Using VASP with PBE, we go through 13 crystals of space group R-3m that contain silicon, one at a time, to find a density of states near the Fermi level of 0.472 states/eV per atom within 0.020 states/eV per atom.

The table below gives the known mean atomic mass of each candidate.

| candidate | mean atomic mass (u) |
|---|---|
| ZrNbSi2 | 60.1 |
| TaNbSi2 | 82.5 |
| Ca2Cd3Si | 74.2 |
| HfNiSi4 | 58.3 |
| TaMoSi2 | 83.3 |
| NiPdSi4 | 46.2 |
| Nb2SiC | 56.5 |
| Ca2Zn3Si | 50.7 |
| TiNiSi4 | 36.5 |
| Si3C | 24.1 |
| NbSiO4 | 30.8 |
| ZrSi3N4 | 28.9 |
| ZrNiSi4 | 43.7 |

We let earlier results for crystals of space group R-3m that contain silicon guide the choice. In those, the ones with a higher mean atomic mass mostly have a higher density of states near the Fermi level.

1. We start with TaMoSi2, whose density of states near the Fermi level comes out as 0.911 states/eV per atom.
2. Since the result is above the target, we pick a crystal with a lower mean atomic mass, namely ZrNiSi4 (43.7 u). It gives 0.284 states/eV per atom.
3. Linear estimate from the last two results: a mean atomic mass of about 55.6 u. The nearest remaining candidate is Nb2SiC, with 56.5 u, and it gives 0.689 states/eV per atom.
4. From a straight line through the last two points, the target should sit at a mean atomic mass of about 49.6 u. Ca2Zn3Si, at 50.7 u, is the closest one left and gives 0.476 states/eV per atom.

That lies close enough to 0.472 states/eV per atom, so this is the crystal the search was meant to find.